Searching among crystals of space group P3m1 that contain molybdenum for a target elastic constant C33

Among 14 crystals of space group P3m1 that contain molybdenum, a crystal is sought with an elastic constant C33 of 346.5 GPa, within a tolerance of 20.0 GPa. The elastic constant C33 of each candidate is calculated in turn with MACE-MPA-0, using MACE.

The table below lists the mean nearest-neighbour distance of each candidate, taken from earlier calculations.

| candidate | mean nearest-neighbour distance (Å) |
|---|---|
| Ta2Mo2CN3 | 2.1984 |
| HfTiMo2CN3 | 2.1754 |
| AlWMoC | 2.3235 |
| NbMoN | 2.1275 |
| Mo5Ge6Pb | 2.6067 |
| Ti3Al2Mo3C4 | 2.2111 |
| W3MoB8 | 1.9419 |
| HfW2Mo3C6 | 2.1897 |
| ZrMoCN | 2.2135 |
| HfWMo2N4 | 2.1994 |
| VW2Mo3C6 | 2.1675 |
| FeMoBiP | 2.4636 |
| CoPtMo2 | 2.6246 |
| Ti2Mo2CN3 | 2.1454 |

Previous results for crystals of space group P3m1 that contain molybdenum indicate that the elastic constant C33 is mostly lower where the mean nearest-neighbour distance is larger. This relation informs the selection.

The first candidate is HfW2Mo3C6, for which the elastic constant C33 comes out as 690.7 GPa.

To lower the result, the search moves to a larger mean nearest-neighbour distance, selecting FeMoBiP (2.4636 Å). The value obtained is 168.8 GPa.

A linear estimate from the last two results suggests a mean nearest-neighbour distance of roughly 2.3703 Å. Among the candidates left, AlWMoC (2.3235 Å) is nearest, and its calculation yields 336.4 GPa.

With this value, the crystal meets the target of 346.5 GPa and the search is complete after three runs.